# Searching among crystals of two elements for a prescribed Debye temperature

Among 11 crystals of two elements, we look for one whose Debye temperature comes to 153 K within 30 K, calculating the Debye temperature with SevenNet-l3i5+D3(BJ) in SevenNet for one candidate after another.

Each candidate's mean atomic mass is known beforehand, as the following table shows.

```
candidate	structure	mean atomic mass (u)
SiC	P6_3mc	20.0
InAs	zinc blende	94.9
Mg3Bi2	P-3m1	98.2
CdS	P6_3mc	72.2
SiC	zinc blende	20.0
HfO2	fluorite	70.2
HfO2	P2_1/c	70.2
HgS	P6_3mc	116.3
AlAs	zinc blende	51.0
ZnS	P6_3mc	48.7
AlAs	wurtzite	51.0
```

Earlier results for crystals of two elements show that those with a higher mean atomic mass mostly have a lower Debye temperature. This guides the choice among the candidates.

A first calculation, for AlAs (zinc blende), gives 333 K. This is too high, so a crystal with a higher mean atomic mass comes next: HfO2 (fluorite), whose mean atomic mass is 70.2 u. It gives 485 K. Contrary to the rule of thumb, HfO2 (fluorite) takes the result further from the target, which shows that the mean atomic mass is not the only factor at work. We continue the search all the same. To bring the result down, a crystal with a higher mean atomic mass is chosen, namely Mg3Bi2 at 98.2 u, and it yields 144 K. The value lies within the tolerance, so this is the crystal the search was meant to find.